Calculations with PET-OMAD-S in UPET 0.3.1 serve to find the biaxial strain in the (001) plane at which the mean nearest-neighbour distance of Si3Ge2Sn (Imm2) equals 2.448 Å within 0.002 Å. Calculations are available only at -2.4, -1.2, 0, +1.2 and +2.4 %.

At 0 %, the first run yields 2.429 Å. Since stretching a crystal usually moves its atoms apart and the present value is too low, +1.2 % is the natural next setting. It yields 2.439 Å. A linear estimate from the last two runs puts the target near +2.3 %. The closest setting available is +2.4 %, which gives 2.449 Å. With this value inside the tolerance, no further runs are needed.